The task is to find, among 12 crystals that contain tantalum, a crystal whose shear modulus is 59 GPa to within 5 GPa. Each candidate is calculated separately using UPET with PET-OMat-S. Before choosing, I collected the formation energy of each candidate from earlier calculations, as shown in the following table.

```
candidate     structure  formation energy (eV/atom)
TaNbMo2         Heusler                       −0.14
TiTaMoP3           P3m1                       −0.88
Ti3Ta3Al2C4       P-3m1                       −0.74
Zr2TaN3           P-3m1                       −1.53
TiTa3Nb2C3           Cm                       −0.60
ZrTa5C6           P-3m1                       −0.70
Ta2V2Si4As3P       I4mm                       −0.47
TaNbW2           P4/mmm                       −0.05
TaNb4N5           P-6m2                       −1.16
TaNbCrC3           Imm2                       −0.29
TaB2               R-3m                       −0.60
Ti2TaAl8W          Imm2                       −0.27
```

Earlier results for crystals that contain tantalum show that those with a higher formation energy mostly have a lower shear modulus, and I used this to guide my choice.

The first calculation, for Zr2TaN3, gives 115 GPa. The value is above the target. I therefore chose TaNb4N5, with its higher formation energy of −1.16 eV/atom, and got 215 GPa. For TaNb4N5 the value moved the wrong way, contrary to what the rule of thumb suggests. So the formation energy does not decide everything, and I carry on. Since the result is too high, I moved to TaNbMo2, whose formation energy is higher at −0.14 eV/atom. The result is 57 GPa. This is the crystal I was looking for, so the search ends after three runs.